Among 12 crystals of two elements, one with an electron–phonon coupling constant of 0.142, within 0.020, is sought. Each candidate gets a separate PBEsol calculation in the unnamed plane-wave code.

Earlier calculations give the Fermi velocity of each candidate:

<table>
<tr><th>candidate</th><th>mean Fermi velocity (×10⁵ m/s)</th></tr>
<tr><td>IrRu (R-3m)</td><td>7.1</td></tr>
<tr><td>LuB2 (P6/mmm)</td><td>6.9</td></tr>
<tr><td>NbP (Cmcm)</td><td>4.2</td></tr>
<tr><td>YGe (Cmcm)</td><td>4.7</td></tr>
<tr><td>Ag3Au (Pmm2)</td><td>11.4</td></tr>
<tr><td>LiZr (CsCl type)</td><td>3.3</td></tr>
<tr><td>NbAl (I4_1/amd)</td><td>4.4</td></tr>
<tr><td>Al2Pt (antifluorite)</td><td>9.9</td></tr>
<tr><td>In2Pd (antifluorite)</td><td>11.7</td></tr>
<tr><td>ZnPt (WC type)</td><td>7.1</td></tr>
<tr><td>ZrAl3 (Cu3Au type)</td><td>7.2</td></tr>
<tr><td>AgAu (P4/mmm)</td><td>11.8</td></tr>
</table>

In earlier results for crystals of two elements, those with a higher Fermi velocity mostly have a smaller electron–phonon coupling constant. The choice of candidate follows this trend.

The search starts with LuB2, which gives 0.356. Since the result lies above the target, In2Pd comes next, with a higher Fermi velocity of 11.7 ×10⁵ m/s. Its value is 0.332. This is too high, so the next candidate has a higher Fermi velocity: AgAu, at 11.8 ×10⁵ m/s. It gives 0.144. This crystal is the one sought, and the search ends.